Consider 12 crystals that contain vanadium. Using PET-OMAD-S in UPET 0.3.1, we calculate the Young's modulus candidate by candidate until one reaches 398 GPa within 10 GPa.

Earlier calculations give the formation energy of each candidate, as listed in the table below.

```
candidate        formation energy (eV/atom)
VMoC (I-4m2)                          -0.26
V2SiGe (Pmmm)                         -0.26
HfTaV2N4 (P3m1)                       -1.37
VMo (CsCl type)                       -0.13
NbV2Si6 (C222)                        -0.59
Ta4VC5 (I4/mmm)                       -0.63
Ta3VW2C6 (P-6)                        -0.04
TaVN2 (P31m)                          -1.23
VZn2InAs4 (I-4)                       -0.02
VW3 (Cmmm)                            -0.04
NbVAsP (Imm2)                         -0.83
ZrTaV2N4 (R-3m)                       -1.31
```

Earlier results for crystals that contain vanadium show that formation energy and Young's modulus mostly move in opposite directions, so that a higher formation energy tends to go with a smaller value of Young's modulus. We use this to guide the choice among the candidates.

Beginning with VZn2InAs4, we find 45 GPa. Since the result is too low, we choose HfTaV2N4, whose formation energy of -1.37 eV/atom is lower. The calculation gives 397 GPa. We have therefore found the crystal we were looking for, after two runs in total.